Here we look for a biaxial strain in the (110) plane that brings the mean nearest-neighbour distance of CrAgMoBiO8 (I-4) to 1.8418 Å. The tolerance is 0.0010 Å. The runs use PBE in GPAW. The calculations can be done at -3, -2, -1 and 0 %. No other settings are available.

First run: at 0 %, we get 1.8542 Å. With the value too high, we look to what we know: stretching a crystal usually moves its atoms apart. This points to -1 %, which gives 1.8419 Å. Good, that is within the tolerance. No more runs are needed.